For FeCu (WC type), the biaxial strain in the (10-10) plane that brings the volume per atom to 10.869 Å³ within 0.020 Å³ was sought through calculations with PBEsol in Quantum ESPRESSO. Results can be obtained at -3, -2, -1 and 0 %, and at no other settings.

The calculation at -2 %, the first of the series, gave 11.010 Å³.

Because stretching a crystal usually gives it more volume, a value that is too high indicates on which side the next setting should lie. Accordingly, -3 % was tried, with a result of 10.878 Å³.

This lies within the tolerance, and the search was ended after two runs.